### Finding the share of Se replaced by Te that gives Ga4Se3S (Cm) a chosen density

Calculations with rVV10 in the unnamed code are used to find the share of Se replaced by Te at which the density of Ga4Se3S (Cm) comes to 4.698 g/cm³, within 0.020 g/cm³. Calculations can be run only at the settings 0, 33.3, 66.7 and 100 %, so the answer has to be taken from among these values.

Starting at 0 %, the calculation gives 4.584 g/cm³.

The search began at the edge of the available settings, where the result came out too low. This leaves one direction open, and the run with 33.3 % gives 4.707 g/cm³.

Since this falls within the tolerance, the search is complete after two runs.